**Finding the strain along [110] under uniaxial stress that gives Ca2SiO4 (I4/mmm) a chosen volume per atom**

For Ca2SiO4 (I4/mmm), which strain along [110] under uniaxial stress gives a volume per atom of 10.611 Å³, within 0.008 Å³? We answer this with calculations in VASP, using PBEsol. The choice of settings is limited to 0, +0.8, +1.6 and +2.4 %, and no further values can be calculated.

The first run, at 0 %, gives 10.558 Å³.

The current value is too low. It is known that stretching a crystal usually gives it more volume, so the appropriate next step is +1.6 %, for which the value is 10.666 Å³.

The last two points, joined by a straight line, reach the target at about +0.79 %. The closest available setting, +0.8 %, gives 10.612 Å³.

The value lies inside the tolerance, so the search finishes with three runs.